## Picking one of the crystals of space group Pm that contain silicon by its shear modulus

Out of 10 crystals of space group Pm that contain silicon, I wanted one whose shear modulus came to 74.5 GPa within 2.0 GPa. I ran MACE-MPA-0 calculations in MACE, one candidate after another.

The formation energy of each candidate was already known from earlier calculations:

| candidate | formation energy (eV/atom) |
|---|---|
| Ti7IrSi8 | -0.70 |
| Hf2TiNiSi4 | -0.60 |
| ZrHfTi2Si4 | -0.80 |
| PdPtIr2Si2Ge2 | -0.53 |
| CoNiPd2Si2Sn2 | -0.27 |
| Ti5Pd3Si8 | -0.54 |
| CoNi6IrSi8 | -0.54 |
| NiPd2RuSi4 | -0.54 |
| NiAu2PtSi4 | -0.23 |
| ZrHf2NiSi4 | -0.61 |

For crystals of space group Pm that contain silicon, a higher formation energy had mostly gone with a lower shear modulus in earlier results. I chose candidates with that in mind.

The first candidate was ZrHf2NiSi4, and its shear modulus came out as 58.6 GPa. That was too low, so I took a crystal with a lower formation energy next: Ti7IrSi8, with a formation energy of -0.70 eV/atom. It gave 73.3 GPa. That matched the target of 74.5 GPa within the tolerance, which made this crystal the answer.